Problem: at which strain along [0001] under uniaxial stress does the uniaxial stress of TaMo2C3 (P-6m2) reach 10.196 GPa, to within 1.000 GPa? This is answered by calculations with PET-OMat-S in UPET. Only -1.6, -0.8, +0.8 and +1.6 % may be used as settings for the runs.

A first calculation at −1.6 % yields −10.836 GPa. At present the value is too low. It is known that more stretching needs more tensile stress, so the search moves to −0.8 %. This gives −5.260 GPa.

A linear estimate from the last two runs puts the target near +1.42 %. We take the closest setting, +1.6 %, and obtain 9.860 GPa. That lies within the tolerance, and the search is complete after three runs.